For Hf2TeSe3 (P-3m1), the question was at which share of Hf replaced by Nb its lattice parameter a would equal 7.4177 Å, to within 0.0090 Å. Runs with PBE+D3(BJ) in GPAW were made to answer it. Only the settings 0, 8.33, 12.5 and 25 % were available for the runs.

At 8.33 %, the first run gave 7.4371 Å.

The value was too high. Since one run alone did not show which way to go, a second run followed at 12.5 %, giving 7.4157 Å.

The result lay within the tolerance of the target, so the search for 7.4177 Å was complete after two runs.

According to an interpolation between the runs, exactly 7.4177 Å corresponded to about 12.11 %.